Search over the pressure for a target volume per atom in BaTiO3 (P4mm)

We determine the pressure at which the volume per atom of BaTiO3 (P4mm) reaches 12.025 Å³ within 0.030 Å³, using PBEsol calculations in VASP. Calculations are available only at the following settings: 0, 2, 4 and 8 GPa.

The first run, at 0 GPa, gives 12.655 Å³.

It is known that pressure lowers the volume per atom. As the value so far is too high, the search moves to 2 GPa, which gives 12.474 Å³.

Taking the last two results as linear gives about 7.0 GPa for the target. The nearest available setting is 8 GPa, with 12.042 Å³.

This agrees with the target within the tolerance. The search ends after three runs.